This search goes through 14 crystals that contain cobalt until one reaches a formation energy of -0.430 eV/atom within 0.020 eV/atom. Calculations use PBEsol in VASP 6.6.1, one candidate at a time. The table lists the mean nearest-neighbour distance of each candidate, taken from earlier calculations.

```
candidate    structure  mean nearest-neighbour distance (Å)
CoPd3             C2/c                               2.6235
CoCuAgPd          P3m1                               2.4994
Fe2Co             Fmmm                               2.4135
CoNi2AgGe4          Pm                               2.3599
Cr2Co2SiGe       P-3m1                               2.3581
AlCo2Ag        Heusler                               2.5309
Co3Ru2W           P3m1                               2.4998
CoNiPtRu          P4mm                               2.5450
MnFeCo2Ni4       P-4m2                               2.4510
LuCo5           P6/mmm                               2.4483
Al2CoCu         Pmn2_1                               2.4598
CoIrSi2Ge2        R-3m                               2.3583
CoAg5Pd3Sn3       P3m1                               2.7030
CoB               Pnma                               1.9525
```

Earlier results for crystals that contain cobalt show that those with a larger mean nearest-neighbour distance mostly have a higher formation energy. This guides the choice of the next candidate.

For LuCo5, the first candidate, the calculated formation energy is -0.104 eV/atom. Above the target, so the search turns to a smaller mean nearest-neighbour distance. Cr2Co2SiGe, at 2.3581 Å, yields -0.243 eV/atom. The result is above the target. We move to a smaller mean nearest-neighbour distance and try CoB (1.9525 Å), which gives -0.486 eV/atom. No untried candidate has a mean nearest-neighbour distance between 1.9525 Å and 2.3581 Å, which is where the results and the search rule place the wanted crystal. The search therefore stops after three runs. Of all results, the one for CoB came closest, at -0.486 eV/atom.